For VPtSe4 (C2/m), the biaxial strain in the (100) plane giving a volume per atom of 19.604 Å³ within 0.020 Å³ is located by calculations with PBE+D3(BJ) in VASP 6.6.1. Runs can be performed at -2.4, -1.6, -0.8 and 0 %, and at no other setting.

The search starts at 0 %, with a result of 19.987 Å³. It is known that stretching a crystal usually gives it more volume. As the value was too high, the search moved to −1.6 %, and the result was 19.716 Å³. The linear estimate from the last two runs is about −2.26 %. The run is made at −2.4 %, the nearest available setting, and gives 19.605 Å³. The result agrees with the target of 19.604 Å³ within the tolerance, so no further runs were made.